Which biaxial strain in the (100) plane brings GeSnO4 (P2/c) to the target band gap?

Using optB88-vdW in CP2K, we look for the biaxial strain in the (100) plane at which GeSnO4 (P2/c) has a band gap of 2.133 eV, give or take 0.020 eV. We took structures that had already been relaxed with r2SCAN. Calculations are only available at the following settings: -3.6, -2.4, -1.2 and 0 %.

To begin with, we calculate at 0 % and get 1.759 eV. A first run at the outermost setting gave a value that was too low. The only way to go from there is toward the other end, so we tried −1.2 % next and got 1.919 eV. Following a straight line through the last two runs, the target falls at about −2.8 %. So the next run is at −2.4 %, the nearest available setting, giving 2.043 eV. Drawing a straight line through the last two results puts the target at about −3.3 %. We run at −3.6 %, the closest setting available, and get 2.132 eV. With that, the result is within the tolerance and the search is done.